## Finding the thickness of a film with (10-10) faces that gives PtSb (NiAs type) a set work function

SIESTA calculations with WC guide the search. The target is a work function of 4.495 eV for PtSb (NiAs type), within 0.002 eV. We vary the thickness of a film with (10-10) faces. All structures are first relaxed with PBE. Only then do we compute the values. We can run the calculation only at 3.7, 7.3, 11 and 14.6 Å.

The first run, at 7.3 Å, gives 4.593 eV. The value is too high. One run does not show which way to go, so we try 11 Å. It gives 4.501 eV. One step more in the same direction: 14.6 Å. The result is 4.496 eV. This is close enough. We end the search here.